The mean nearest-neighbour distance of Ta8Pt (I4/mmm) as a function of thickness of a film with (100) faces

The search concerns Ta8Pt (I4/mmm) and asks which thickness of a film with (100) faces brings its mean nearest-neighbour distance to 2.6994 Å, within 0.0040 Å. The answer is obtained from PBEsol calculations in the unnamed code. Calculations are available only at 4.8, 9.6, 14.4 and 19.2 Å.

Starting at 19.2 Å, the calculation gives 2.7860 Å. A value that is too high at the very edge of the range leaves only one direction open. Accordingly, 14.4 Å is tried next, with a result of 2.7797 Å. The last step moved the value in the right direction but not far enough. The next run is at 9.6 Å, further along, and gives 2.7598 Å. The result approached the target without reaching it, so the search continues in the same direction. At 4.8 Å the value is 2.7010 Å. The value is thus close enough to the target of 2.6994 Å, and the search concludes.